# Band gap among crystals that contain phosphorus

The task is to find, among 12 crystals that contain phosphorus, one with a band gap of 1.2 eV, within 0.1 eV. Candidates are calculated one by one with HSE06 in PySCF. Structure relaxation was done separately, with PBEsol.

The mean atomic mass is known for every candidate. It is given below:

<table>
<tr><th>candidate</th><th>mean atomic mass (u)</th></tr>
<tr><td>B2AsP (P-4m2)</td><td>31.88</td></tr>
<tr><td>Al2In2Bi3P (Pmm2)</td><td>117.69</td></tr>
<tr><td>Ga4As3P (Amm2)</td><td>66.83</td></tr>
<tr><td>GaInP2 (P-4m2)</td><td>61.62</td></tr>
<tr><td>Al3BAs2P2 (Pmm2)</td><td>37.94</td></tr>
<tr><td>AlIn2As2P (P3m1)</td><td>72.91</td></tr>
<tr><td>Al3AsPN (P3m1)</td><td>33.47</td></tr>
<tr><td>Al4AsP3 (P3m1)</td><td>34.47</td></tr>
<tr><td>AlIn2As2P (Imm2)</td><td>72.91</td></tr>
<tr><td>B4Sb2AsP (P3m1)</td><td>49.08</td></tr>
<tr><td>In3As2P (P3m1)</td><td>87.55</td></tr>
<tr><td>In4Sb2AsP (P3m1)</td><td>101.09</td></tr>
</table>

We rely on a trend seen in crystals that contain phosphorus. There, the band gap is mostly smaller when the mean atomic mass is higher. The trend applies only to crystals that contain phosphorus.

For the first candidate, GaInP2, the band gap is 1.7 eV.

The result is above the target, so we pick a crystal with a higher mean atomic mass. This is AlIn2As2P (P3m1), with 72.91 u. It yields 1.2 eV.

This crystal meets the target. No further candidates are needed.